Target: a Young's modulus of 127.2 GPa, within 8.0 GPa. Candidates: 13 crystals with the zinc-blende structure. Method: SevenNet-l3i5+D3(BJ) in SevenNet, one candidate per run.

Values of mean nearest-neighbour distance for each candidate, from earlier calculations, are listed below.

| candidate | mean nearest-neighbour distance (Å) |
|---|---|
| CdSe | 2.653 |
| GaAs | 2.461 |
| ZnSe | 2.453 |
| GaN | 1.956 |
| BAs | 2.067 |
| HgSe | 2.681 |
| ZnO | 1.990 |
| MgSe | 2.563 |
| InN | 2.176 |
| BeSe | 2.216 |
| SiC | 1.882 |
| AlAs | 2.455 |
| InAs | 2.649 |

For crystals with the zinc-blende structure, earlier results indicate that a larger mean nearest-neighbour distance mostly goes with a lower Young's modulus. The next candidate is chosen on this basis.

The search starts with CdSe, which gives 34.1 GPa. The result falls short of the target. The next candidate has a smaller mean nearest-neighbour distance: BeSe (2.216 Å), which gives 107.0 GPa. The linear estimate is a mean nearest-neighbour distance of about 2.095 Å. Among the candidates not yet calculated, BAs is closest with 2.067 Å. It gives 152.7 GPa. A linear estimate from the last two results gives a mean nearest-neighbour distance of roughly 2.150 Å. The closest remaining candidate is InN (2.176 Å), with a result of 122.2 GPa. This is the required crystal. The search is complete after four runs.